### A worked search: the mean nearest-neighbour distance of crystals of two elements

Which of 11 crystals of two elements had a mean nearest-neighbour distance of 2.24 Å, within 0.05 Å? To find out, we calculated the mean nearest-neighbour distance of one candidate at a time, using PBEsol in ABINIT. We already had the mean atomic mass of all candidates, as shown in the table below.

| candidate | structure | mean atomic mass (u) |
|---|---|---|
| TaN | WC type | 97.48 |
| HgTe | wurtzite | 164.09 |
| ZrB12 | Fm-3m | 17.00 |
| LaSb | rock salt | 130.34 |
| LaAl2 | cubic Laves | 64.29 |
| WMo2 | Fmmm | 125.25 |
| LiF | rock salt | 12.97 |
| GaIn2 | fluorite | 99.79 |
| ZrMo2 | cubic Laves | 94.37 |
| LuY | WC type | 131.94 |
| ScN | WC type | 29.48 |

Among crystals of two elements, a higher mean atomic mass had mostly gone together with a larger mean nearest-neighbour distance in earlier results. This pattern helped us decide which candidate to try.

The search started with ZrB12. The calculation gave 1.76 Å. This was too low, so next we chose a crystal with a higher mean atomic mass: LaAl2, whose mean atomic mass is 64.29 u. It gave 3.01 Å. From a linear estimate through the last two points, the target lay near a mean atomic mass of 35.16 u. The nearest candidate left was ScN, with 29.48 u. Its result was 2.26 Å. The value lay within the tolerance, so this crystal was the one, and the search was complete after three runs.